# Identification of a crystal with a given volume per atom from among crystals that contain tin

Among 10 crystals that contain tin, one is sought whose volume per atom equals 27.330 Å³ within 0.400 Å³. The candidates are calculated one after the other with LDA in CP2K 2026.2. The candidates are listed below together with their known mean atomic mass.

| candidate | structure | mean atomic mass (u) |
|---|---|---|
| ZnSnTe2 | P-6m2 | 109.82 |
| Si3Ge9Sn4 | P3m1 | 75.80 |
| Sn2TeS | P4/mmm | 99.27 |
| GeSnS2 | Cm | 63.86 |
| SnPb4Se5 | R-3m | 134.24 |
| Si4Sn | R-3m | 46.21 |
| GeSnO3 | Amm2 | 47.87 |
| Si3GeSn | R3m | 55.12 |
| SnSeS | P3m1 | 76.58 |
| CuAg2Sn | Pm | 99.50 |

Among crystals that contain tin, a higher mean atomic mass has in earlier results mostly gone with a larger volume per atom, and the search is guided accordingly.

Starting with GeSnS2, the calculated volume per atom is 21.015 Å³. The value is too low. Taking Sn2TeS next, whose mean atomic mass is 99.27 u and thus higher, gives 27.073 Å³. As this agrees with the target value of 27.330 Å³ within the tolerance, this crystal is the one sought.